At which strain along [001] under uniaxial stress does the uniaxial stress of W3Mo2 (Fmmm) reach −5.33 GPa, to within 0.60 GPa? Calculations with PBEsol in VASP 6.6.1 are used to find out. The choice of settings is limited to -1.5, -0.75, +0.75 and +1.5 %, and no further values can be calculated.

The first run, at +0.75 %, gives 2.72 GPa. The value so far is too high. Since more stretching needs more tensile stress, the next setting to try is −1.5 %, which gives −5.72 GPa. At −1.5 %, with −5.72 GPa, the target of −5.33 GPa is met. This took two runs. An interpolation between the runs puts the point of exactly −5.33 GPa at roughly −1.396 %.